We look for the strain along [001] under uniaxial stress at which Ga2Se3 (Cc) has a volume per atom of 24.34 Å³. A result within 0.02 Å³ of this counts as a match. All runs use PBEsol in GPAW 26.7.0. To answer this, we work with a short list of settings: -2, -1, 0, +1 and +2 %. No other settings can be used for the runs.

To start, we run the calculation at 0 %. It gives 24.47 Å³. The value so far is too high. We know that stretching a crystal usually gives it more volume, so the next setting should lie on the side this points to. We try -1 %, which gives 24.35 Å³. That result lies within the tolerance, and we can stop here. The search took two runs.